To find a crystal among 9 crystals of space group P4mm whose density equals 8.25 g/cm³ within 0.30 g/cm³, we calculated the density candidate by candidate using PET-MAD-S 1.6 in UPET 0.3.1.

The table below gives the known mean atomic mass for every candidate.

\begin{tabular}{lr}
\hline
candidate & mean atomic mass (u) \\
\hline
NaSr2SiCl & 52 \\
NbAlPtRu & 104 \\
CsTi2PC & 54 \\
HfPbO3 & 87 \\
CsTlHBr & 105 \\
V3ZnCu3Pd & 64 \\
BaSrTi2O6 & 42 \\
Rb2Na2PBr & 55 \\
MoSe3O12 & 33 \\
\hline
\end{tabular}

Since earlier results for crystals of space group P4mm show that a higher density is mostly found where the mean atomic mass is higher, the search was directed accordingly.

1. The first candidate, MoSe3O12, gives a density of 3.92 g/cm³.
2. As the value lies below the target, the search continued with V3ZnCu3Pd, which has a higher mean atomic mass of 64 u and gives 8.30 g/cm³.

Its value matches the target of 8.25 g/cm³ within the tolerance, so this is the crystal that was sought.